### Finding the biaxial strain in the (001) plane at which AlGaO3 (Cm) reaches a set minimum direct gap

Goal: the biaxial strain in the (001) plane at which the minimum direct gap of AlGaO3 (Cm) reaches 3.28 eV, within 0.02 eV. Calculations use PBEsol in Quantum ESPRESSO. Calculations can be done for -1.5, -0.75, 0, +0.75 and +1.5 % and for no other settings.

The first run is at +0.75 %. It gives 3.17 eV.

This is too low. One run does not show which way to go, so a second run is made at 0 %. It gives 3.28 eV. This is within the tolerance. The search ends here.